The task is to identify which of 8 crystals that contain indium has a Young's modulus of 69 GPa, within 3 GPa. The Young's modulus is calculated with PET-OMAD-S+D3(BJ) in UPET, one candidate at a time. The table below lists the mean nearest-neighbour distance of the candidates, taken from earlier calculations.

```
candidate      structure  mean nearest-neighbour distance (Å)
Al4InP5              R3m                               2.3605
Al4In3As4P3          R3m                               2.4572
Al3GaIn2As3P3         Cm                               2.3921
AlGaInSbAs2           C2                               2.5059
Al3InAs2N2            C2                               2.0740
AlGa3InN5             Cm                               1.9834
YInB2N4              R3m                               1.9066
In8Se5S3              Cm                               2.5603
```

For crystals that contain indium, earlier results indicate that the Young's modulus is mostly lower where the mean nearest-neighbour distance is larger. This trend is used to choose the next candidate.

The first calculation, for Al4InP5, gives 101 GPa. The value is above the target. A larger mean nearest-neighbour distance is therefore sought, and AlGaInSbAs2 (2.5059 Å) is calculated next, giving 68 GPa. It is thus the crystal that was sought, and the search ends here.